10 crystals that contain sulfur. Looking for a band gap of 0.5 eV (within 0.1 eV). One calculation per candidate, AM05 in SIESTA. Note on geometry. Relaxed earlier with PBE, a different method.

Each candidate's mean atomic mass is already available. Here it is.

```
candidate         mean atomic mass (u)
Mg5TeSe3S (Imm2)                    52
MgPbSeS (Pmm2)                      86
Ga2S3 (Cc)                          47
Zn2SeS (P6_3mc)                     60
Pb2SeS (R-3m)                      131
LaAsS3 (P2_1/m)                     62
Sn6SeS5 (C2/m)                      79
CdPbSeS (Pmm2)                     108
Hg2SeS (P6_3mc)                    128
Hg6SeS5 (C2/m)                     120
```

For crystals that contain sulfur, a higher mean atomic mass mostly goes with a smaller band gap. That is from earlier results. We use it to pick the next candidate.

Started with Hg6SeS5. Got 0.0 eV. Under target, so lower mean atomic mass next. Candidate CdPbSeS, mean atomic mass 108 u. Result: 0.0 eV. This is below the target, so a crystal with a lower mean atomic mass is next: MgPbSeS, with 86 u. It gives 0.4 eV. This is the crystal we were looking for. The search ends.